Question: at which pressure does the lattice parameter a of MoTeS (R3m) reach 3.2621 Å, within 0.0020 Å? Answered by calculations with PET-OMAD-S+D3(BJ) in UPET. Settings that can be run are limited to 0, 1, 2 and 4 GPa.

At 0 GPa the first run gives 3.2824 Å.
Value too high at this point. Because pressure usually shortens the lattice parameters, the correction points toward 1 GPa. Run at 1 GPa: 3.2730 Å.
From a linear estimate through the last two points, the target lies at about 2.2 GPa. The nearest setting available is 2 GPa, which gives 3.2633 Å.
The target was 3.2621 Å, and this result is within tolerance. Done.

Below is a list of each run from first to last.

| pressure (GPa) | a (Å) |
|---|---|
| 0 | 3.2824 |
| 1 | 3.2730 |
| 2 | 3.2633 |